# Selection from crystals that contain tellurium for a given formation energy

13 crystals that contain tellurium are candidates. Target formation energy: -0.4580 eV/atom, within 0.0400 eV/atom. Each is calculated in turn with PBE+D3(BJ) in SIESTA.

From earlier calculations, the candidates have the following volumes per atom.

| candidate | structure | volume per atom (Å³) |
|---|---|---|
| BaCuTeF | P4/nmm | 22.5 |
| CdHgTeSe | P3m1 | 32.2 |
| CdHgTeSe | R3m | 32.1 |
| Hg4Te3Se | P-43m | 33.7 |
| Mg4Cd2Te3Se2S | Cm | 30.0 |
| Bi2Sb2Te5S | C2/m | 31.9 |
| Ga4TeSe3 | Cm | 26.0 |
| Na2Te3 | Cmce | 30.4 |
| BiSb3Te6 | Cm | 32.7 |
| MgZnHg2Te4 | I-4 | 33.2 |
| Mg6Te3Se2S | Cm | 29.2 |
| Ga3InTe4 | P3m1 | 31.1 |
| Al4Te2SeS | P3m1 | 26.7 |

The choice is guided by earlier results for crystals that contain tellurium: where the volume per atom is larger, the formation energy is mostly higher.

Ga3InTe4 first: -0.3009 eV/atom.

This is too high, so a crystal with a smaller volume per atom is taken next: Mg4Cd2Te3Se2S, whose volume per atom is 30.0 Å³. It gives -0.8258 eV/atom.

The last two results, joined by a straight line, reach the target at a volume per atom of approximately 30.8 Å³. The next candidate is therefore Na2Te3 (30.4 Å³), giving -0.5696 eV/atom.

The search stops here. Judging by the results so far and the rule that guided the search, the wanted crystal has a volume per atom between 30.4 Å³ and 31.1 Å³. None of the candidates not yet tried is in that range. The closest so far is Na2Te3, with -0.5696 eV/atom.